Search over strain along [100] under uniaxial stress for ZrHf2TiN4 (C2/m), target volume per atom 11.19 Å³ within 0.01 Å³, using r2SCAN in VASP 6.6.1. Settings other than -2, -1, 0, +1 and +2 % cannot be run.

Run 1, at 0 %, gives 11.24 Å³. So far the value is too high. It is known that stretching a crystal usually gives it more volume, so the next run uses -1 % and gives 11.19 Å³. The target of 11.19 Å³ is met within tolerance, so the search stops here.